Which biaxial strain in the (110) plane gives TiN (rock salt) a Fermi velocity of 7.284 ×10⁵ m/s, to within 0.020 ×10⁵ m/s? r2SCAN runs in Quantum ESPRESSO settle this. Structures had been relaxed with PBE before these calculations. Runs are possible only at the following settings: -1.5, -0.75, 0, +0.75 and +1.5 %.

At 0 % the first run gives 7.416 ×10⁵ m/s. Since the value is too high and the direction is not yet known, the next run is at +0.75 %. It gives 7.298 ×10⁵ m/s. This lies within the tolerance of the target, so no further run is needed. Total: two runs.